Among 10 films with (001) faces, we search for one with a maximum atomic spin moment of 1.86 μB within 0.08 μB, calculating each candidate separately with PBE in GPAW. Earlier calculations give the following values of mean nearest-neighbour distance for the candidates.

| candidate | crystal structure | film | mean nearest-neighbour distance (Å) |
|---|---|---|---|
| FeCo4(001) | Immm | 6.3 Å | 2.4041 |
| LaMnSi2(001) | Cmcm | 6.0 Å | 2.5614 |
| V2Sn3O10(001) | – | 8 Å, V at the surface | 1.9187 |
| Fe5Co2(001) | – | 10 Å, Co at the surface | 2.4187 |
| Fe2Ni(001) | I4/mmm | 5.5 Å | 2.4974 |
| Fe2CoNi(001) | Cmcm | 8.2 Å | 2.4151 |
| Fe2SiGe(001) | P2_1 | 4.6 Å | 2.3464 |
| Ni(001) | fcc | 3.5 Å | 2.4027 |
| MnGe(001) | P2_13 | 4.8 Å | 2.4528 |
| Mn2Cd3(001) | – | 11 Å, Mn at the surface | 2.8985 |

The choice was guided by earlier results for films with (001) faces, among which those with a larger mean nearest-neighbour distance mostly also have a larger maximum atomic spin moment. Fe2Ni(001) is calculated first, with a result of 2.81 μB. This is too high, so a crystal with a smaller mean nearest-neighbour distance is next: Fe2SiGe(001), whose mean nearest-neighbour distance is 2.3464 Å. It gives 2.05 μB. Too high, so a crystal with a smaller mean nearest-neighbour distance is tried: V2Sn3O10(001), at 1.9187 Å, which gives 0.96 μB. The target was 1.86 μB. Judging by the results and the guiding rule, this requires a mean nearest-neighbour distance from 1.9187 Å to 2.3464 Å. No candidate left to try has a value in this window, so the search stops. The nearest value found was 2.05 μB, for Fe2SiGe(001).